Our goal here: a mean nearest-neighbour distance of 2.207 Å for ZrHfNb2N4 (Pmm2), within 0.002 Å, by choosing the right biaxial strain in the (001) plane. All runs are done with r2SCAN in VASP. You can pick from -2, -1, 0, +1 and +2 %, and no other settings are possible for the runs.

Our starting point is 0 %, with a result of 2.232 Å. It helps to remember that stretching a crystal usually moves its atoms apart. Our value is too high, so -2 % is the next setting on the right side, and it gives 2.206 Å. At -2 % the value is 2.206 Å, which is close enough to 2.207 Å. This took two runs.